# Selection by formation energy among crystals that contain gallium

Among 11 crystals that contain gallium, a crystal with a formation energy of −0.4876 eV/atom is sought, within a tolerance of 0.0400 eV/atom. Each candidate is calculated in turn, with PBE in VASP 6.6.1.

The mean atomic mass of each candidate, known beforehand, is given in the table below.

| candidate | mean atomic mass (u) |
|---|---|
| Ga7AsP6 (R3m) | 53.5 |
| Ga2TeS (Ima2) | 74.8 |
| GaIn3Te4 (I422) | 115.6 |
| LaAl2Ga2 (P-3m1) | 66.5 |
| GaHg (P2_13) | 135.2 |
| Ga3In4N7 (R3m) | 54.7 |
| GaInBiAs (R3m) | 117.1 |
| ScGaCu2O4 (P-31m) | 38.2 |
| ZnGa2PbO6 (P-6m2) | 50.8 |
| Y2Al2GaInN6 (P1) | 41.7 |
| Al6GaBP8 (P-42m) | 30.6 |

The choice is guided by a trend seen in earlier results for crystals that contain gallium: where the mean atomic mass is higher, the formation energy is mostly higher as well.

The first calculation, for Ga2TeS, yielded −0.3316 eV/atom.

Too high. Following the rule of thumb, LaAl2Ga2 was chosen next for its lower mean atomic mass of 66.5 u, and it gave −0.3382 eV/atom.

The result exceeds the target. The next candidate is therefore Ga3In4N7, whose mean atomic mass is lower at 54.7 u. Its result was −0.0679 eV/atom.

For Ga3In4N7, the result moved in the wrong direction. This shows that the mean atomic mass is not all that matters. The search continues with the remaining candidates. As the value is too high, the search moved to a lower mean atomic mass, choosing Al6GaBP8 (30.6 u). The calculation gave −0.5007 eV/atom.

The result matches the target of −0.4876 eV/atom, so this is the crystal that was looked for. The search took four runs.